Screening crystals that contain iron for a target volume per atom

Which of 10 crystals that contain iron has a volume per atom of 15.029 Å³, within 0.200 Å³? I calculate the volume per atom candidate by candidate with r2SCAN in VASP 6.6.1. I use the known mean atomic mass of each candidate, given in this table:

```
candidate,mean atomic mass (u)
VFeBi (half-Heusler),105
MnFePd6 (P4/mmm),94
Ba2NbFeO6 (P4/mmm),52
Nb8FeCoSi2 (P422),76
TiFeO3 (R-3),30
Fe4AsC2Cl (P-6m2),45
Ba2TaFeO6 (P4/mmm),61
Al3Fe4 (I4/mmm),43
FePO4 (P6_422),25
LiFeO2 (I4_1/amd),24
```

For crystals that contain iron, earlier results show the mean atomic mass and the volume per atom mostly rising together: a higher mean atomic mass, a larger volume per atom. I choose the candidates with this in mind.

Run 1: Al3Fe4, with a volume per atom of 12.687 Å³. The value is below the target. I move to Nb8FeCoSi2, whose mean atomic mass is higher (76 u), and obtain 15.935 Å³. I estimate with a straight line through the last two results that the target lies at a mean atomic mass of about 67 u. The nearest remaining candidate, Ba2TaFeO6 (61 u), gives 13.477 Å³. Search closed without a match. From the results so far and the rule that guided the search, the wanted crystal should have a mean atomic mass between 61 u and 76 u, but none of the untried candidates falls in that range. The closest result was that of Nb8FeCoSi2, at 15.935 Å³.